In this example, runs with SevenNet-l3i5 in SevenNet are made at different settings of pressure until the lattice parameter c of Mg4ZnSnO6 (P2/m) lies within 0.01 Å of 7.89 Å. For this question, the available settings are 0, 2, 4 and 6 GPa only.

The search starts at 0 GPa. The result there is 7.92 Å.
So far the value is too high. It is known that pressure usually shortens the lattice parameters. The search therefore moves to 2 GPa, with the result 7.89 Å.
The target is reached within the tolerance after two runs, and the search ends here.